For MgZn2O3 (Imm2), we search for the pressure that gives a mean nearest-neighbour distance of 1.954 Å within 0.004 Å, calculating each setting with rigid-ion Morse in LAMMPS. Keep in mind that calculations are available only at 0, 5, 10 and 15 GPa, so the answer has to be one of these settings.

The first run, at 0 GPa, gives 1.966 Å.

So far the result is too high. Recall that pressure usually brings the atoms closer together. Following that, we try 5 GPa next and obtain 1.946 Å. Between 0 GPa and 5 GPa there is no further setting to try, and neither of them is within the tolerance of the target, which lies between their results. The best we can report is 5 GPa, giving 1.946 Å. If we draw a straight line between the two results, it crosses 1.954 Å near 3.0 GPa.